Here we look for the uniaxial strain along x at which the volume per atom of BN (P6_3/mmc) equals 9.07 Å³, within 0.03 Å³, based on r2SCAN+rVV10 calculations in the unnamed code. Runs are available only at the following settings: -0.92, -0.88, 0, +2.85 and +5.35 %.

The search starts at 0 %, which gives 8.83 Å³. Going to +2.85 % is the natural next step, because the value is too low and stretching a crystal usually gives it more volume. The run at +2.85 % gives 9.09 Å³.

That is within the tolerance, so the search ends here. To hit 9.07 Å³ exactly, interpolation between the runs gives a setting of about +2.6308 %.